# Zr3HfCN3 (Amm2): finding the right strain along [001] under uniaxial stress for a target volume per atom

This search looks for the strain along [001] under uniaxial stress that brings the volume per atom of Zr3HfCN3 (Amm2) to 11.737 Å³ (tolerance 0.010 Å³). Calculations use PBEsol in VASP. The available settings are limited to -3.6, -2.4, -1.2 and 0 %, and the answer must be sought among these.

First run at 0 %: 11.928 Å³. −2.4 % is the next setting to try, since the current value is too high and stretching a crystal usually gives it more volume. It comes out at 11.732 Å³. That matches 11.737 Å³ within the tolerance. Search finished. Between the runs, interpolation gives about −2.34 % for exactly 11.737 Å³.